**Choice of the biaxial strain in the (010) plane for a wanted in-plane stress in W3MoO12 (Pmm2)**

For W3MoO12 (Pmm2), an in-plane stress of -2.453 GPa is wanted, within 0.200 GPa. The biaxial strain in the (010) plane that gives it is found from SevenNet-l3i5 calculations in SevenNet. No settings other than -1, -0.5, +0.5 and +1 % can be used for the runs.

The search is started at +0.5 %. The result is 1.083 GPa. -0.5 % is chosen next. The reason is that the current value is too high and more stretching needs more tensile stress. The run at -0.5 % gives -1.157 GPa.

From a linear estimate, the target is expected near -1.08 %. So -1 % is used, as the closest setting. The result is -2.382 GPa. The result is close enough to -2.453 GPa, and the search is complete.

All runs described above are listed below in the order in which they were made.

| strain (%) | in-plane stress (GPa) |
|---|---|
| 0.5 | 1.083 |
| -0.5 | -1.157 |
| -1 | -2.382 |